Screening crystals that contain lithium for a given band gap

Which of 14 crystals that contain lithium has a band gap of 1.51 eV, within 0.20 eV? The band gap is calculated for one candidate at a time with PBEsol in FLEUR MaX-R8.1. The structures used here had first been relaxed with r2SCAN. The candidates and their known mean atomic masses are as follows.

| candidate | mean atomic mass (u) |
|---|---|
| Li5NCl2 (R-3m) | 15.0 |
| LiF (rock salt) | 13.0 |
| Li6SeC (P-6m2) | 16.6 |
| LiBi (R-3m) | 108.0 |
| Li3ClO (Pm-3m) | 14.5 |
| LiAlS2 (I-42d) | 24.5 |
| LiCdH2 (P4/mmm) | 30.3 |
| NaLi2LaP2 (P-3m1) | 39.6 |
| LiAlC (half-Heusler) | 15.3 |
| Li2MoGeO6 (R-3) | 27.8 |
| LiTa2AgO6 (R3) | 57.3 |
| LiNbO3 (cubic perovskite) | 29.6 |
| NaLi2Sb (Heusler) | 39.7 |
| LiInTe2 (I-42d) | 94.2 |

Within crystals that contain lithium, earlier results link a higher mean atomic mass to a smaller band gap in most cases. This points the search to the next candidate.

1. The calculation for LiCdH2, the first candidate, gives 0.00 eV.
2. To raise the result, we choose LiF, whose mean atomic mass of 13.0 u is lower. The calculation gives 9.22 eV.
3. A straight line through the last two results puts the target at a mean atomic mass of about 27.5 u. Of the remaining candidates, Li2MoGeO6 comes nearest, with 27.8 u, and it gives 2.37 eV.
4. Based on a straight line through the last two values, the target lies at a mean atomic mass of approximately 29.7 u. The closest candidate not yet calculated is LiNbO3, at 29.6 u, and its result is 1.67 eV.

With a value this close to the target of 1.51 eV, this crystal is the answer, found after four runs.